### Setting the change in volume per atom of TiCrP (P-62m) by adjustment of pressure

The objective is a change in volume per atom of -4.2 % for TiCrP (P-62m), to within 0.3 %, by adjusting the pressure. Each run is an r2SCAN calculation in GPAW. Only the following settings can be evaluated: 5, 10, 15 and 20 GPa.

The first run, at 20 GPa, gives -7.5 %.
The first run, at the extreme setting, fell short of the target. The search is thus confined to one side, and the next run, at 15 GPa, gives -5.9 %.
The linear estimate based on the last two runs is approximately 9.7 GPa. The closest setting that can be used is 10 GPa, and it yields -4.1 %.
This satisfies the tolerance, and the search is concluded.